**Matching a wanted minimum direct gap in Ge4P2BrCl (single layer) by changing the strain along the line at right angles to a shortest lattice vector under uniaxial stress**

The task is to find the strain along the line at right angles to a shortest lattice vector under uniaxial stress at which Ge4P2BrCl (single layer) has a minimum direct gap of 1.382 eV, within 0.008 eV. I use PBEsol calculations in GPAW for it. The available runs cover 0, +1.5, +3 and +6 %, with nothing in between.

Starting at +3 %, I get a value of 1.360 eV. The value is too low. With only one run I cannot tell the direction, so I try 0 % next and get 1.214 eV. Wrong direction, so +6 %, on the other side, is next. It gives 1.384 eV. The run at +6 % gives 1.384 eV, close enough to 1.382 eV. I need three runs to get there.